Which of 13 crystals that contain indium has a maximum zone-centre phonon frequency without LO shift of 495.22 cm⁻¹, within 20.00 cm⁻¹? The maximum zone-centre phonon frequency without LO shift is calculated with MACE-MPA-0 in MACE 0.3.16 for one candidate at a time. For each candidate, the bulk modulus is already available from earlier calculations. Values are listed below.

| candidate | structure | bulk modulus (GPa) |
|---|---|---|
| YIn2N3 | Immm | 152.83 |
| AlIn2RuO6 | R-3 | 149.92 |
| Ga2InB2P5 | I-4m2 | 86.92 |
| InB3P4 | P-43m | 112.04 |
| Al2GaInO6 | R3 | 195.28 |
| Sc2GaInO6 | Cm | 120.52 |
| Al5InPN5 | P3m1 | 148.93 |
| GaInTe2 | P4/mmm | 43.78 |
| LuIn2N3 | Immm | 167.33 |
| In2PN | P3m1 | 82.48 |
| Li2In2SiGe3O12 | P1 | 90.38 |
| InAlSb2 | R3m | 44.54 |
| GaInS3 | R-3 | 79.06 |

Among crystals that contain indium, a higher bulk modulus mostly goes with a higher maximum zone-centre phonon frequency without LO shift, according to earlier results. The search uses this.

Li2In2SiGe3O12 is calculated first: 928.49 cm⁻¹.

A candidate with a lower bulk modulus should bring the value down. The next one is GaInTe2, whose bulk modulus is 43.78 GPa, and it gives 109.82 cm⁻¹.

A straight line through the last two results puts the target at a bulk modulus of about 65.72 GPa. Nearest among those left: GaInS3 (79.06 GPa), giving 320.39 cm⁻¹.

That is too low. Next comes a crystal with a higher bulk modulus: Ga2InB2P5, at 86.92 GPa. It gives 492.51 cm⁻¹.

This crystal is the one sought. Search complete.